Calculations with LDA in VASP 6.6.1 are used to find at which strain along [0001] under uniaxial stress the transverse strain of MgCd3O4 (P3m1) equals 0.5 %, within 0.1 %. Calculations are available only at -1, -0.5, +0.5 and +1 %.

At +1 %, the first calculation gives -0.5 %. So far the value is too low. It is known that a crystal that is stretched in one direction usually shrinks across it, and this points to -0.5 % as the next setting. The calculation there gives 0.2 %. Drawing a straight line through the last two results puts the target near -1.14 %. The run is made at -1 %, the nearest available setting, and gives 0.5 %. That is close enough to the target of 0.5 %, and the search stops here.